**The uniaxial stress of CuO (P4_2/mmc) as a function of strain along [100] under uniaxial stress**

At what strain along [100] under uniaxial stress is the uniaxial stress of CuO (P4_2/mmc) equal to -2.514 GPa, within 0.300 GPa? We settle this with PBE calculations in VASP. Keep in mind that the runs are limited to -2, -1, +1 and +2 %.

A first run at -2 % comes out at -3.087 GPa.

We are too low at the moment. Recall that more stretching needs more tensile stress. Following that, we try +1 % next, which gives 1.470 GPa.

The target now lies between the results at -2 % and +1 %, so we try -1 %, which lies in between. It gives -1.522 GPa.

So the search ends without a match. Between -2 % and -1 % the result crosses -2.514 GPa, yet both results miss the tolerance. We report -2 %, which gives -3.087 GPa, as the closest. A linear estimate puts the target at about -1.6 %.